**A crystal with a set density of states near the Fermi level among films that contain germanium**

Which of 10 films that contain germanium has a density of states near the Fermi level of 0.544 states/eV per atom, within 0.010 states/eV per atom? Density of states near the Fermi level is calculated one candidate at a time with LDA in GPAW 26.7.0.

From earlier calculations, the candidates have the following mean nearest-neighbour distances.

| candidate | crystal structure | film | mean nearest-neighbour distance (Å) |
|---|---|---|---|
| PtGe(001) | Pnma | 9.1 Å | 2.466 |
| W3Si4Ge2(001) | C2/m | 13.7 Å | 2.543 |
| TaMnGe4(100) | C2/m | 4.1 Å | 2.565 |
| Pt4Si2GePb(100) | – | 7 Å, Pb at the surface | 2.424 |
| Pt2SiGe(100) | – | 7 Å, Ge at the surface | 2.390 |
| TiSiGe(010) | C2/c | 8.3 Å | 2.518 |
| Si2GeC(11-20) | P3m1 | 5.1 Å | 2.045 |
| WSiGe(001) | Cmcm | 9.2 Å | 2.530 |
| CdGeTe2(100) | – | 12 Å, Cd at the surface | 2.854 |
| MnPdGe(10-10) | P-62m | 16.0 Å | 2.501 |

In earlier results for films that contain germanium, the density of states near the Fermi level is mostly higher when the mean nearest-neighbour distance is larger. This is used to pick candidates. The first candidate, MnPdGe(10-10), gives 0.437 states/eV per atom. The value lies below the target, and a candidate with a larger mean nearest-neighbour distance is taken: TaMnGe4(100) (2.565 Å), which gives 0.903 states/eV per atom. By a straight line through the last two points, the target lies near 2.516 Å in mean nearest-neighbour distance. TiSiGe(010) (2.518 Å) is nearest and gives 0.549 states/eV per atom. This crystal meets the target of 0.544 states/eV per atom within tolerance. Search ends.